Effective electron mass of NaScO2 (R-3m) versus biaxial strain in the (0001) plane: search for a target value

Runs with r2SCAN in GPAW 26.7.0 determine at which biaxial strain in the (0001) plane the effective electron mass of NaScO2 (R-3m) comes to 1.198 mₑ, within 0.007 mₑ. Runs can be made at -1, 0, +1 and +2 % and at no other settings.

Starting at 0 %, the result is 1.157 mₑ. The result falls short of the target, but one run cannot show the direction. A second run, at −1 %, yields 1.117 mₑ. A straight line through the last two runs reaches the target at about +1.0 %. The nearest available setting, +1 %, gives 1.202 mₑ. This satisfies the target within tolerance, and the search ends.